At what biaxial strain in the (001) plane does the mean nearest-neighbour distance of Zr3Ga2 (P4/mbm) reach 2.6810 Å, within 0.0020 Å? Calculations with PET-OMAD-S in UPET 0.3.1 answer the question. Runs were possible at a fixed set of values, namely -1.5, -0.75, 0, +0.75 and +1.5 %.

The search begins at 0 %, which gives 2.6914 Å. The value stands too high at this point. Because stretching a crystal usually moves its atoms apart, the right move is clear. The search goes to -1.5 %. There it finds 2.6700 Å. A linear estimate from the last two runs puts the target near -0.73 %. We run at -0.75 %, the nearest setting. The result is 2.6806 Å. This result is close enough to the target of 2.6810 Å. The search is over after three runs.

The table that follows sums up the runs, from first to last.

| strain (%) | mean nearest-neighbour distance (Å) |
|---|---|
| 0 | 2.6914 |
| -1.5 | 2.6700 |
| -0.75 | 2.6806 |